Among 12 single layers, one with an ionisation energy of 7.312 eV within 0.100 eV is sought. HSE06@PBE calculations in GPAW 26.7.0 treat one candidate at a time. Structures used here come from an earlier relaxation with PBE.

The following values of band gap come from earlier calculations on the candidates.

```
candidate   band gap (eV)
InAgI2               2.76
LaBiI6               4.30
Ga3SeS2              2.98
ZnSnO2               3.36
AlP                  3.19
SnPbCl4              3.35
MgZnCd2Cl8           5.44
CdH2O2               3.90
BP                   1.37
PbF2                 4.77
Ge2IN                1.41
MgHgBr4              3.17
```

In earlier results for single layers, those whose band gap is larger mostly have a higher ionisation energy. The selection follows this rule, restricted to single layers. A first calculation for ZnSnO2 yields 5.963 eV. The next candidate, PbF2, has a larger band gap of 4.77 eV and gives 8.074 eV. By linear estimate from the last two results, the target lies near a band gap of 4.26 eV. The closest remaining candidate, LaBiI6 at 4.30 eV, gives 7.264 eV. This crystal is the one that was looked for. No further candidates are checked.